Among 10 crystals of space group Cm, I want one whose Debye temperature is 191.49 K, within 7.00 K. I run PET-OMat-S in UPET, one candidate after another.

The volume per atom of every candidate is already known from earlier calculations. I list them here.

\begin{tabular}{lr}
\hline
candidate & volume per atom (Å³) \\
\hline
CoCu4Ag & 12.7 \\
Ni3Sn2Sb2 & 18.5 \\
ZrNb3C2 & 14.9 \\
Sc2FeBiO6 & 18.0 \\
TiSnSe2S2 & 24.1 \\
Si8Ge3C5 & 13.9 \\
HfW2SnN4O4 & 14.2 \\
Mn2ZnCd3O6 & 15.2 \\
Ga3In4Sb4As3 & 30.7 \\
Mg3Zn2CdTe6 & 33.1 \\
\hline
\end{tabular}

My choice follows earlier results for crystals of space group Cm, in which the Debye temperature is mostly lower where the volume per atom is larger. HfW2SnN4O4 comes first. It gives 398.13 K. Too high. Moving to a larger volume per atom, the next choice is TiSnSe2S2 (24.1 Å³), which yields 239.99 K. The result is above the target, so the next pick has a larger volume per atom. That is Ga3In4Sb4As3, with 30.7 Å³, and it gives 227.33 K. That is above the target. Next is Mg3Zn2CdTe6, with a larger volume per atom of 33.1 Å³. Result: 187.44 K. So this is the one, and I stop here.